Among 8 crystals of 5 elements, one with a volume per atom of 11.617 Å³ within 0.100 Å³ is sought. The calculations use MACE-MPA-0 in MACE, one candidate at a time. The mean atomic mass is already known for each candidate and is listed below.

```
candidate	structure	mean atomic mass (u)
KLaZrTiO6	P2/m	41.3
YScSi3N4O3	Cmm2	26.8
HfNbSnPbO6	F-43m	69.3
Li4Zr2SiGeO10	P-4m2	26.2
HfTi2Co3SiGe2	Pm	69.4
LaScAlBiO6	P4/n	51.6
MgHfTiPbO6	R3m	55.4
BaSrTaSnO6	P4/mmm	62.1
```

Guiding the choice is a rule from earlier results for crystals of 5 elements: a higher mean atomic mass mostly comes with a larger volume per atom. A first calculation on MgHfTiPbO6 yields 13.362 Å³. Since the result is too high, YScSi3N4O3 is chosen next for its lower mean atomic mass of 26.8 u, and it gives 11.598 Å³. With this result the crystal that was looked for has been found.